I looked for the pressure at which the volume per atom of LiNb2AlO6 (Pmm2) hits 11.185 Å³ (tolerance 0.040 Å³), using PBEsol in VASP. Runs are only available at 0, 2, 4, 6 and 8 GPa.

First run at 0 GPa, result 11.426 Å³. The value is too high, and since pressure lowers the volume per atom, the next run uses 4 GPa. It gives 11.019 Å³. A linear estimate from the last two runs points to about 2.4 GPa, so I ran the nearest setting, 2 GPa: 11.210 Å³. That meets the target: 2 GPa gives 11.210 Å³, against 11.185 Å³, after three runs.